Which of 9 crystals of space group Pm-3m has a transverse speed of sound of 2.62 km/s, within 0.10 km/s? The transverse speed of sound is calculated with LDA in SIESTA 5.4.2, one candidate at a time.

The table below lists the volume per atom for each candidate, taken from earlier calculations.

| candidate | volume per atom (Å³) |
|---|---|
| Mg3NiO4 | 8.85 |
| Pb4TeSe3 | 29.46 |
| Zr3HfN4 | 11.56 |
| SrPb3S4 | 25.54 |
| HfTi3N4 | 9.75 |
| CaMg3Se4 | 21.25 |
| Ba3SrCl8 | 29.33 |
| Mg8Si3Ge | 20.91 |
| Na4H3Cl | 16.28 |

Within crystals of space group Pm-3m, earlier data show that crystals with a larger volume per atom mostly have a lower transverse speed of sound. This is used to direct the search.

First, Mg8Si3Ge is calculated, giving 4.59 km/s. As the value is above the target, Pb4TeSe3 is tried next, having a larger volume per atom (29.46 Å³). It yields 1.91 km/s. By a linear estimate from the last two results, the target corresponds to a volume per atom of about 27.19 Å³. The nearest remaining candidate is SrPb3S4, at 25.54 Å³. It gives 2.26 km/s. The last two results, joined by a straight line, point to a volume per atom near 21.51 Å³. The closest remaining candidate, CaMg3Se4 (21.25 Å³), gives 3.21 km/s. The search ends here without a match. On the results so far and the rule guiding the search, the sought crystal should have a volume per atom between 21.25 Å³ and 25.54 Å³, but none of the untried candidates falls in that range. The nearest result was that of SrPb3S4, at 2.26 km/s.